Question: which of 8 crystals of space group P-42m that contain nitrogen has a lattice parameter a of 4.786 Å, within 0.020 Å? The lattice parameter a is calculated for one candidate at a time with r2SCAN in VASP 6.6.1. Listed below, the mean atomic mass of every candidate, known beforehand.

\begin{tabular}{lr}
\hline
candidate & mean atomic mass (u) \\
\hline
Sc2GaInN4 & 41.3 \\
GaInB2N4 & 32.8 \\
YAl2GaN4 & 33.6 \\
ScAl2GaN4 & 28.1 \\
Y2GaInN4 & 52.3 \\
Al4SbAsN2 & 41.6 \\
AlIn7N8 & 58.9 \\
Al2GaInN4 & 36.8 \\
\hline
\end{tabular}

The choice of candidate relies on earlier results for crystals of space group P-42m that contain nitrogen, in which a higher mean atomic mass mostly came with a larger lattice parameter a. The first candidate, AlIn7N8, gives 4.921 Å. Since the value is above the target, Y2GaInN4 follows, with its lower mean atomic mass of 52.3 u. It gives 5.050 Å. Y2GaInN4 does not follow the rule of thumb: its result is further from the target. Other factors besides the mean atomic mass play a part. A lower mean atomic mass should lower the result. Candidate Al4SbAsN2 (41.6 u) gives 4.784 Å. That matches the target within tolerance. The search ends with this crystal.